Adjustment of share of Sr replaced by Ca to a target lattice parameter a in Sr2AsH (P4/mmm)

This section determines, by calculation with PBEsol in VASP, the share of Sr replaced by Ca that gives Sr2AsH (P4/mmm) a lattice parameter a of 4.9943 Å to within 0.0100 Å. At settings other than 0, 25, 50, 75 and 100 %, no runs could be done.

A first run is made at 0 %. It gives 5.0263 Å. Since the search began at an end of the range and the result there is too high, only one side of the range is left to examine. The calculation at 25 % gives 4.9538 Å. Between the adjacent settings 0 % and 25 % the result passes the target of 4.9943 Å without either value lying within the tolerance. The nearest result is that of 0 %, 5.0263 Å. Interpolating linearly, the target would be reached at about 11 %.